We search 15 crystals that contain selenium for one whose minimum direct gap equals 3.8 eV within 0.1 eV. Each candidate requires a calculation with PBE0@PBE, carried out in GPAW. Before the present calculations, all structures were relaxed with r2SCAN+D3(BJ).

For all candidates, the mean atomic mass is known in advance:

| candidate | structure | mean atomic mass (u) |
|---|---|---|
| GaIn3TeSe3 | Pm | 97.3 |
| WMoSe2S2 | Cm | 83.6 |
| H2SeO3 | P1 | 21.5 |
| ZrSn2Se3S3 | Cm | 73.5 |
| Al2TeSe | P3m1 | 65.1 |
| ZrSnSe2S2 | P3m1 | 72.0 |
| HgSe | P3_221 | 139.8 |
| SnSeS | P6_3mc | 76.6 |
| GaInSe2 | P3m1 | 85.6 |
| In6Se5S | Cm | 93.0 |
| Bi2Sb4Te3Se6 | C2/m | 117.4 |
| W4TeSe4S3 | Cm | 106.3 |
| Al4Se3S | P3m1 | 47.1 |
| ZrSn2SeS5 | P3m1 | 63.1 |
| Bi2Se3 | R-3m | 131.0 |

Since earlier results for crystals that contain selenium show that a higher mean atomic mass mostly comes with a smaller minimum direct gap, the candidates are chosen with this in mind. The first candidate is ZrSn2Se3S3, and its minimum direct gap comes out as 2.1 eV. The result falls short of the target. The next candidate therefore has a lower mean atomic mass: Al4Se3S (47.1 u), which gives 3.8 eV. This crystal is therefore the one that was sought, and the search ends here.